For Ga2TeS (single layer), the share of Te replaced by Se giving a mean nearest-neighbour distance of 2.444 Å within 0.004 Å is searched for, using MACE-MPA-0 as implemented in MACE 0.3.16. The settings considered here are restricted to 0, 33.3, 66.7 and 100 %.

The first run, at 0 %, yields 2.506 Å. Since the result at the outermost setting already exceeded the target, only settings on one side were left. The calculation was then repeated with 33.3 %, which gave 2.477 Å. From a straight line through the two most recent results, the target is expected at about 71 %. The run is made at 66.7 %, the nearest available setting, and gives 2.456 Å. A straight line through the last two runs reaches the target at about 86 %. The nearest available setting, 100 %, gives 2.436 Å. Between the neighbouring settings 66.7 % and 100 %, the computed values pass the target of 2.444 Å, but neither is within the tolerance. The smallest deviation is found for 100 %, at 2.436 Å. Interpolating linearly between the two gives an estimate of about 87 % for the target.